**Finding a suitable formation energy among crystals of space group R3**

The question was which of 12 crystals of space group R3 would reach a formation energy of -1.61 eV/atom, to within 0.09 eV/atom. To answer it, the formation energy was calculated for one candidate after another with PBE, using the unnamed plane-wave code. The table below lists the mean nearest-neighbour distance of each candidate, taken from earlier calculations.

| candidate | mean nearest-neighbour distance (Å) |
|---|---|
| Mg2HfSiO6 | 1.8964 |
| Cu4SiGeSn2O12 | 1.9344 |
| Sc3InO6 | 2.0821 |
| YGaIn2O6 | 2.0843 |
| AlGa3O6 | 1.9254 |
| Al3GaS6 | 2.3961 |
| Zn2SiSnO6 | 1.8830 |
| Hf2FeCuO6 | 2.0404 |
| TaWMoN3 | 2.1985 |
| MgGeSn2O6 | 2.0927 |
| TiNi4Si3 | 2.3883 |
| ScAlGa2O6 | 1.9373 |

For crystals of space group R3, earlier results had shown that a larger mean nearest-neighbour distance mostly went with a higher formation energy. The next candidate was chosen with this in mind. The first candidate was TaWMoN3, with a calculated formation energy of -0.51 eV/atom. To bring the value down, a candidate with a smaller mean nearest-neighbour distance was needed. The choice was ScAlGa2O6, at 1.9373 Å, and its result was -2.49 eV/atom. The last two results, joined by a straight line, pointed to a mean nearest-neighbour distance of about 2.0534 Å. The next candidate was therefore Hf2FeCuO6, with 2.0404 Å, and it gave -2.26 eV/atom. To bring the value up, a candidate with a larger mean nearest-neighbour distance was needed. The choice was MgGeSn2O6, at 2.0927 Å, and its result was -1.63 eV/atom. This was the crystal that was being looked for, so the search ended.